Using the pressure to bring the Fermi velocity of TiAl3 (I4/mmm) to a wanted value

For TiAl3 (I4/mmm), we look for the pressure at which the Fermi velocity comes to 4.65 ×10⁵ m/s, allowing a deviation of 0.01 ×10⁵ m/s. Each run uses PBEsol in the unnamed plane-wave code. Calculations are available only at the following settings: 0, 3, 6 and 9 GPa.

A first calculation at 6 GPa returns 4.74 ×10⁵ m/s. Because the result is too high and one run gives no direction, we add a run at 3 GPa, which yields 4.70 ×10⁵ m/s.

Drawing a straight line through the last two points gives an estimate of about -0.7 GPa. We run the nearest setting, 0 GPa, and get 4.64 ×10⁵ m/s. With this result inside the tolerance, the search ends after three runs.

Below, the runs just described are set out in the order they were performed.

```
pressure (GPa)  mean Fermi velocity (×10⁵ m/s)
6                                         4.74
3                                         4.70
0                                         4.64
```